Calculations with PET-MAD-S 1.6+D3(BJ) in UPET are used to find the pressure at which the density of Sb2Te3 (R-3m) is 6.911 g/cm³, within 0.060 g/cm³. The available runs are restricted to 0, 1, 2 and 4 GPa, and no intermediate settings can be computed.

The initial run is made at 0 GPa and yields 6.325 g/cm³. The current value is too low. It is known that pressure raises the density. The search therefore moves to 2 GPa, which yields 6.722 g/cm³.

The value moved towards the target but not far enough. Continuing in the same direction, the run at 4 GPa gives 7.028 g/cm³. Neither 2 GPa nor 4 GPa gives a result within the tolerance, although they are neighbouring settings and the target, 6.911 g/cm³, lies between their results. The closest result is 7.028 g/cm³, for 4 GPa. A linear estimate places the target at about 3.2 GPa.